Tuning the electronic permittivity of RbAuSe (Cmcm) through the biaxial strain in the (001) plane

The electronic permittivity of RbAuSe (Cmcm) should come to 4.97, within 0.01. The question is which biaxial strain in the (001) plane achieves this, and PBEsol calculations in VASP settle it. Runs were possible at a fixed set of values, namely -2, -1, 0, +1 and +2 %.

At 0 %, the first calculation yields 4.87. This falls short of the target. With only one run, the right direction is unknown. A second run at −1 % gives 4.92. Drawing a straight line through the last two results points to about −2.0 %. The closest setting we can use is −2 %. It gives 4.97. This meets the target closely enough, and the search ends.